This search covered 13 crystals that contain indium and sought a band gap of 0.73 eV, within 0.07 eV. Each candidate was calculated individually with revPBE+D3(BJ) using VASP. The geometries were taken from an earlier relaxation with PBEsol.

The previously known mean atomic mass of the candidates is tabulated below.

| candidate | structure | mean atomic mass (u) |
|---|---|---|
| AlGa2InS6 | R3 | 47.4 |
| AlGa2InO6 | R3 | 37.7 |
| GaInP2 | P3m1 | 61.6 |
| AlIn3P4 | I-42m | 61.9 |
| LiLaIn6 | P4/mmm | 104.3 |
| Al3Ga2InAs6 | Cm | 65.4 |
| In2O3 | R-3c | 55.5 |
| InBi | Immm | 161.9 |
| AlGa2InSe6 | R3 | 75.5 |
| GaInO3 | C2/m | 46.5 |
| GaInN2 | P3m1 | 53.1 |
| InCuO2 | P3m1 | 52.6 |
| In3Sb2P | Imm2 | 103.2 |

For crystals that contain indium, earlier results indicated that the band gap was mostly smaller when the mean atomic mass was higher. The choice of candidates followed this trend.

For In3Sb2P, calculated first, the band gap came out as 0.00 eV. As the result was too low, Al3Ga2InAs6 followed, with a lower mean atomic mass of 65.4 u. It gave 0.75 eV. This crystal was therefore identified as the one sought, and the search ended after two runs.